The question is which of 14 crystals that contain zinc has a maximum zone-centre phonon frequency without LO shift of 211.45 cm⁻¹, within 7.00 cm⁻¹. The maximum zone-centre phonon frequency without LO shift is calculated with optB88-vdW in CP2K, one candidate at a time.

The volume per atom for each candidate, from earlier calculations:

| candidate | structure | volume per atom (Å³) |
|---|---|---|
| ZnPbSe2 | P3m1 | 31.227 |
| ZnSnAs2 | P-4m2 | 26.756 |
| ZnGeN2 | R3m | 12.097 |
| ZnInAsSe | R3m | 27.096 |
| ZnCdSe2 | R3m | 26.804 |
| Cu2ZnSnS4 | I-42m | 20.763 |
| HfZnCu2S4 | I-42m | 20.306 |
| ZnGeS2 | P4mm | 21.803 |
| HfZn | CsCl type | 18.022 |
| NbZn2 | cubic Laves | 15.215 |
| ZnBiAsSe | R3m | 30.805 |
| ZnCu2PbS4 | I-42m | 21.728 |
| ZnCdAsCl | P3m1 | 27.257 |
| ZnSnSb2 | P-4m2 | 33.367 |

In earlier results for crystals that contain zinc, the maximum zone-centre phonon frequency without LO shift was mostly lower where the volume per atom was larger. I took this as the guide for the search.

The search begins with HfZnCu2S4, whose maximum zone-centre phonon frequency without LO shift is 363.39 cm⁻¹.

The value is too high, so a larger volume per atom is needed. ZnCdAsCl, at 27.257 Å³, gives 244.32 cm⁻¹.

The linear estimate from the last two results is a volume per atom of about 29.176 Å³. The closest remaining candidate is ZnBiAsSe, at 30.805 Å³, giving 217.71 cm⁻¹.

So this crystal is the one that was wanted, and no further candidates need to be checked.